Our goal: tune the pressure until the Fermi velocity of Lu2TlAg (Heusler) comes to 2.604 ×10⁵ m/s, to within 0.010 ×10⁵ m/s. Each run is an optB88-vdW calculation done in VASP. The list of possible settings is short: 0, 1.5, 3, 4.5 and 6 GPa. Nothing outside that list can be run.

Starting at 4.5 GPa, we get 2.660 ×10⁵ m/s. That is too high, and from one run we can't tell which way to go. So we try 3 GPa as well, which gives 2.724 ×10⁵ m/s. A straight line through the last two runs reaches the target at about 5.8 GPa. The nearest setting we can use is 6 GPa, and it gives 2.604 ×10⁵ m/s. This result is close enough to the target of 2.604 ×10⁵ m/s, which ends the search.

To keep track, this is the full list of runs, in the order they were done.

| pressure (GPa) | mean Fermi velocity (×10⁵ m/s) |
|---|---|
| 4.5 | 2.660 |
| 3 | 2.724 |
| 6 | 2.604 |